Calculations with PBEsol in Quantum ESPRESSO are used to find the strain along [0001] under uniaxial stress that brings the mean nearest-neighbour distance of TaWMoN3 (R3) to 2.1797 Å within 0.0006 Å. Only the following settings can be evaluated: -0.75, 0, +0.75 and +1.5 %.

The search begins at 0 %, which gives 2.1759 Å.

At this stage the result is too low. It is known that stretching a crystal usually moves its atoms apart. The search therefore moves to +0.75 %, where the value is 2.1797 Å. This meets the tolerance, and the search is complete after two runs.